At which pressure does the lattice parameter c of Si3Ge4Sn2C (R3m) come to 48.0370 Å, within 0.0400 Å? We answer this with calculations using PBEsol in Quantum ESPRESSO 7.5. Only the settings 0, 2, 4 and 6 GPa were available for the calculations.

Starting with 0 GPa, we get 48.8869 Å. The value so far is too high. Since pressure usually shortens the lattice parameters, the next setting should lie on the side that corrects this, so we try 2 GPa, which gives 48.5800 Å.

Drawing a straight line through the last two results, we expect the target at about 5.5 GPa. The nearest setting we can use is 6 GPa. It gives 48.0404 Å. Since the result now agrees with the target within the tolerance, no further runs are needed.

For reference, every run from this section is collected in the following table, in the order it was carried out.

| pressure (GPa) | c (Å) |
|---|---|
| 0 | 48.8869 |
| 2 | 48.5800 |
| 6 | 48.0404 |